**Searching films that contain cadmium for a chosen ionisation energy**

Using PBEsol in Quantum ESPRESSO, we calculate the ionisation energy of 10 films that contain cadmium one at a time until one reaches 5.612 eV, within 0.070 eV.

The band gap of every candidate is already known from earlier calculations and is collected below.

```
candidate           crystal structure    film  band gap (eV)
KCdSb(100)                     P4/nmm   4.8 Å           0.54
MgCd3Se2S2(010)                    Cm   8.4 Å           1.81
MgCd4Se5(100)                   I-4m2   6.4 Å           1.54
ZnCd4Te4Se(11-20)                 R3m   4.5 Å           1.98
Cd3Te2Se(010)                    Imm2  20.2 Å           0.86
Li2CdGe2Sn(11-20)                 R3m   4.5 Å           0.18
SrCd2As2(0001)                  P-3m1  14.7 Å           0.19
La2CdSnO6(001)                 P2_1/c  12.0 Å           1.68
Cd2PI(11-20)                      R3m   6.5 Å           1.61
Cd2Hg2Te3Se(11-20)               P3m1   6.8 Å           1.31
```

Among films that contain cadmium, a larger band gap has mostly gone together with a higher ionisation energy in earlier results, and the search makes use of this.

The first candidate is Cd2Hg2Te3Se(11-20), and its ionisation energy comes out as 5.394 eV. Since the value is too low, we move to a crystal with a larger band gap, namely MgCd4Se5(100) at 1.54 eV. Its result is 5.621 eV. This crystal is therefore the one being looked for, and the search stops.